Among 9 crystals that contain boron, I searched for the one whose Debye temperature is 224 K, with a tolerance of 20 K. I calculated the Debye temperature for each candidate in turn using PET-OMat-S in UPET.

For every candidate the mean atomic mass was known beforehand, as shown in the table.

| candidate | mean atomic mass (u) |
|---|---|
| GaB5As3P3 (P3m1) | 36.79 |
| AlInBSb3 (Cc) | 86.32 |
| InB3N4 (P-43m) | 25.41 |
| La3AlB (Pm-3m) | 90.90 |
| AlB3As2P2 (Fmm2) | 33.90 |
| MnFe2CoB4 (Pm) | 33.60 |
| AlPd6BBi (P-6) | 98.37 |
| AlB2Sb3 (I-4m2) | 68.98 |
| AlB3As4 (P-43m) | 44.89 |

For crystals that contain boron, earlier results suggest that the Debye temperature is mostly lower when the mean atomic mass is higher. I used this rule to pick candidates.

The first candidate I calculated was MnFe2CoB4, and its Debye temperature came out as 758 K.

This was too high, so I chose a crystal with a higher mean atomic mass next: AlPd6BBi, whose mean atomic mass is 98.37 u. It gave 228 K.

This crystal is the one I was looking for, so the search ended there.